Using PBE in VASP, candidates among 12 films with (100) faces are calculated one by one until one has a minimum direct gap within 0.200 eV of 4.513 eV.

Earlier calculations give the following values of mean nearest-neighbour distance for the candidates.

| candidate | crystal structure | film | mean nearest-neighbour distance (Å) |
|---|---|---|---|
| Na2LiCo3O6(100) | C2/m | 18.9 Å | 1.9920 |
| Pd2TeSe3(100) | P2_1 | 18.2 Å | 2.4600 |
| Al2SeS(100) | Pmn2_1 | 11.2 Å | 2.3014 |
| Na4ZrCO6(100) | C2 | 9.3 Å | 1.8250 |
| LaAlO3(100) | I4/mcm | 5.4 Å | 1.9584 |
| MgZnO2(100) | C2/m | 19.3 Å | 2.1267 |
| ScGaO3(100) | Pnma | 5.4 Å | 1.9126 |
| TiO2(100) | Pbcn | 4.6 Å | 1.7958 |
| MgZnF4(100) | Cmmm | 13.4 Å | 1.9983 |
| KLi2PS4(100) | I-42m | 13.0 Å | 2.3043 |
| Ga2SbP(100) | Pmn2_1 | 6.2 Å | 2.4403 |
| SiO2(100) | rutile | 16.9 Å | 1.7598 |

Guide for the choice: in earlier results for films with (100) faces, the minimum direct gap is mostly smaller where the mean nearest-neighbour distance is larger. Candidate one, Na2LiCo3O6(100), has a minimum direct gap of 0.606 eV. Below the target: a smaller mean nearest-neighbour distance is needed, and SiO2(100), at 1.7598 Å, gives 4.547 eV. That matches the target of 4.513 eV, and the search stops after two runs.